Question: at which pressure does the mean nearest-neighbour distance of TiC (rock salt) come to 2.1403 Å, within 0.0010 Å? I answer it with GFN1-xTB calculations in tblite. Runs are possible at 0, 3, 6 and 12 GPa only.

At 12 GPa the result is 2.1110 Å. So far the result is too low. I know that pressure usually brings the atoms closer together. That points to 6 GPa, and there I got 2.1246 Å. A straight line through the last two runs reaches the target at about -0.9 GPa. The nearest setting available is 0 GPa, which gives 2.1398 Å. That meets the target of 2.1403 Å, and I end the search.